Among 8 crystals of space group P-4m2, we look for one with a band gap of 1.26 eV, to within 0.05 eV. Candidates are calculated one after another with TPSS in VASP. The structures used here are those relaxed with PBEsol. The mean atomic mass is already known for each candidate and is listed below.

| candidate | mean atomic mass (u) |
|---|---|
| RbYCdN2 | 63 |
| HfPtS4 | 84 |
| La2FeRuSi2 | 82 |
| KYCdN2 | 54 |
| Al2Ni2CuPt | 72 |
| YNbO4 | 41 |
| Al2Ni2CuIr | 71 |
| CsYCdN2 | 72 |

Among crystals of space group P-4m2, a higher mean atomic mass has mostly gone with a smaller band gap in earlier results. The search uses this as a guide. The first candidate is HfPtS4. Its band gap comes out at 0.00 eV. Too low. Next is a crystal with a lower mean atomic mass, namely KYCdN2 (54 u), which gives 0.30 eV. Since the value is below the target, we move to a lower mean atomic mass and take YNbO4, whose mean atomic mass is 41 u. The result is 1.75 eV. After three runs, the search stops here. The rule and the results so far place the mean atomic mass of the wanted crystal between 41 u and 54 u. No untried candidate has a mean atomic mass in that range. The closest value came from YNbO4, with 1.75 eV.